Runs with LDA in the unnamed plane-wave code are made on 8 films with (11-20) faces that contain nitrogen, one candidate at a time, to find one with a density of states near the Fermi level of 0.46 states/eV per atom to within 0.01 states/eV per atom. Values of mean nearest-neighbour distance already calculated for the candidates:

| candidate | crystal structure | film | mean nearest-neighbour distance (Å) |
|---|---|---|---|
| HfWN2(11-20) | P-6m2 | 8.7 Å | 2.0968 |
| WMoN2(11-20) | P3m1 | 4.2 Å | 2.0470 |
| TiMo3C2N2(11-20) | P-3m1 | 4.3 Å | 2.0277 |
| HfTiTaN3(11-20) | P3m1 | 6.1 Å | 2.0335 |
| VMoN2(11-20) | P6_3/mmc | 4.2 Å | 1.9682 |
| MnMoN2(11-20) | P6_3/mmc | 4.2 Å | 1.9275 |
| MoN(11-20) | P6_3/mmc | 5.6 Å | 2.0534 |
| NbN(11-20) | WC type | 7.3 Å | 2.1193 |

As a guide: in earlier results for films with (11-20) faces that contain nitrogen, a larger mean nearest-neighbour distance usually came with a lower density of states near the Fermi level. First up is MnMoN2(11-20), which gives 0.77 states/eV per atom. Above target, hence a candidate with a larger mean nearest-neighbour distance: HfWN2(11-20), with 2.0968 Å, giving 0.46 states/eV per atom. This is the crystal we were looking for, so the search stops here.